The aim is to find the biaxial strain in the (001) plane at which the volume per atom of ScH2 (fluorite) reaches 8.889 Å³, within 0.020 Å³. This is determined with PET-OMAD-S calculations in UPET 0.3.1. Runs are available at 0, +1, +2 and +3 % and at no intermediate or further settings.

The run at +2 % is the first and gives 8.993 Å³. The result so far is too high. Since stretching a crystal usually gives it more volume, the next run used +1 %, which gave 8.891 Å³. Since this is close enough to 8.889 Å³, the search is complete.